Which of 8 films that contain titanium has a density of states near the Fermi level of 0.83 states/eV per atom, within 0.02 states/eV per atom? We calculate the density of states near the Fermi level with LDA in VASP, one candidate at a time. From earlier calculations we already know the mean nearest-neighbour distance of every candidate. Here they are:

| candidate | crystal structure | film | mean nearest-neighbour distance (Å) |
|---|---|---|---|
| TiGe2(010) | Fddd | 10.7 Å | 2.58 |
| Ti2NbN3(001) | I4/mmm | 6.4 Å | 2.07 |
| TiMoN2(10-10) | P-3m1 | 4.9 Å | 2.02 |
| Ti3Pb(0001) | P6_3/mmc | 4.7 Å | 2.70 |
| TiCoNi2Si2(010) | Pmc2_1 | 13.7 Å | 2.28 |
| TiTaNbMo3(010) | Cmm2 | 9.1 Å | 2.68 |
| TiTaSi4(010) | P2_1/m | 3.6 Å | 2.44 |
| Ti3Mo2Si5(010) | – | 10 Å, Mo at the surface | 2.60 |

For films that contain titanium, a larger mean nearest-neighbour distance mostly goes with a higher density of states near the Fermi level, according to earlier results. This helps us decide which candidate to try. The first candidate is Ti3Pb(0001), and its density of states near the Fermi level comes out as 1.92 states/eV per atom. Too high. Next is Ti2NbN3(001), whose mean nearest-neighbour distance is smaller, at 2.07 Å. Its result is 0.37 states/eV per atom. A straight line through the last two results puts the target at a mean nearest-neighbour distance of about 2.26 Å. Of the remaining candidates, TiCoNi2Si2(010) (2.28 Å) comes nearest, and it gives 0.83 states/eV per atom. That meets the target of 0.83 states/eV per atom within the tolerance, so this is the crystal we wanted.